At what pressure does the Fermi velocity of WMo (R-3m) reach 6.96 ×10⁵ m/s, to within 0.01 ×10⁵ m/s? We answer this with calculations using TPSS in VASP. We did not relax the structures with the same method: that step had already been done with PBEsol. We can carry out runs at 0, 3, 6 and 12 GPa and at no other settings.

At 0 GPa, the starting point, the result is 6.88 ×10⁵ m/s.

An extreme setting was used first, and it produced a value below what we want. The search can only go one way from there. The next run, with 6 GPa, gives 6.96 ×10⁵ m/s.

The search is finished, since this value is close enough to 6.96 ×10⁵ m/s. It took two runs.